### Finding the biaxial strain in the (010) plane that gives Ta2W3 (Fmmm) a chosen density

Which biaxial strain in the (010) plane gives Ta2W3 (Fmmm) a density of 18.581 g/cm³, within 0.040 g/cm³? Calculations with EAM, carried out in LAMMPS, settle this. The accessible settings are limited to -1.2, 0, +1.2 and +2.4 %.

At 0 %, the first calculation gives 18.305 g/cm³. The value so far is too low. It is known that stretching a crystal usually lowers its density. The next run therefore uses -1.2 %, which gives 18.565 g/cm³. This lies within the tolerance of the target, and the search ends.